# Selecting among crystals of three elements by density

The search looks among 14 crystals of three elements for one with a density of 11.003 g/cm³, within 0.300 g/cm³. Candidates are calculated one by one with PBEsol in VASP. Known values of the mean atomic mass for all candidates are given below.

```
candidate,mean atomic mass (u)
TaNbAs2 (Pc),106
Zn3Ga2Cd3 (Amm2),84
SiSn2O4 (spinel),47
Cr3FeS8 (R-3),39
RbRu4O8 (I4/m),48
Zn4Bi2S (P4/mmm),102
AlAgAu (R3m),111
ScNiP (half-Heusler),45
AlWN2 (R-3m),60
KSnF3 (cubic perovskite),43
Ti3VN4 (Pm-3m),31
Ga2Pt9Sn (P-3m1),168
La2SeO2 (P-3m1),78
MnFeCo2 (C2/m),57
```

For crystals of three elements, earlier results link the mean atomic mass to the density: where the mean atomic mass is higher, the density is mostly higher. The choice of candidates follows this. The search starts with SiSn2O4, which gives 5.693 g/cm³. The result falls short of the target. Zn4Bi2S, whose mean atomic mass is higher at 102 u, follows and gives 7.053 g/cm³. Too low, so the search moves to a higher mean atomic mass. Ga2Pt9Sn, with 168 u, gives 18.369 g/cm³. A straight line through the last two results puts the target at a mean atomic mass of about 125 u. AlAgAu comes nearest among those left, at 111 u, and gives 11.197 g/cm³. This is the crystal sought. The search took four runs.